The task is to find the pressure at which Sc3Al2InN6 (P3m1) has a change in volume per atom of -2.639 %, to within 0.100 %. Calculations with PBEsol, run in the unnamed plane-wave code, are used for this. The admissible settings are 2, 4, 6 and 8 GPa, and no values between them are computed.

At 8 GPa, the starting point, the result is -3.354 %. An extreme setting was used first, and the value it produced is below the target. Because no setting lies further out, the search proceeds inward to 6 GPa, which gives -2.569 %. Since this value is within the tolerance, no further run is needed. In total, the search took two runs. Linear interpolation between the runs places the exact value -2.639 % at roughly 6.18 GPa.